A survey of crystals of space group P-6m2 for a chosen density

Calculations with PBE in VASP 6.6.1 are used to identify which of 15 crystals of space group P-6m2 reaches a density of 8.6 g/cm³, within 0.3 g/cm³, by taking the candidates one at a time.

For each candidate, the mean atomic mass is known in advance, as shown in the following table.

```
candidate   mean atomic mass (u)
Hf6GaSn                    157.4
Y2Te2O                      89.8
Ta2VN3                      75.8
LiScS2                      29.0
InCo4P                      63.6
Ba6Bi2PN                   128.7
Al3InN4                     31.5
Co5Pd3                      76.7
Mo2SiC                      58.0
MoGeCS                      53.2
Co2PdRuGe2                  78.4
Na2NbCuO4                   33.3
TaV3C4                      47.7
Co5CuRu                     65.6
Sr2Ag2SbAs                  97.9
```

Earlier results for crystals of space group P-6m2 show that those with a higher mean atomic mass mostly have a higher density as well. This trend guides the choice of which candidate to try next. Our first calculation is for Mo2SiC, and it returns a density of 7.7 g/cm³. Because the last value is too low, the next candidate should have a higher mean atomic mass. Co5CuRu, at 65.6 u, is chosen and yields 9.4 g/cm³. Since the value lies above the target, we turn to a crystal with a lower mean atomic mass, namely InCo4P with 63.6 u, and obtain 8.6 g/cm³. This is within the tolerance around the target of 8.6 g/cm³, so the crystal sought has been found.